The aim of this series is to determine at which pressure the density of Cd (hcp) reaches 9.01 g/cm³, within 0.02 g/cm³. Calculations with r2SCAN in GPAW are used to answer this. It should be noted that results can be obtained only at 0, 1, 2 and 3 GPa.

The initial run was made at 2 GPa and produced 8.87 g/cm³. It is established that pressure raises the density. Given that the value so far is too low, the next setting to examine is 3 GPa, and its result is 9.01 g/cm³. This value agrees with the target of 9.01 g/cm³ within the tolerance, and the search ends here.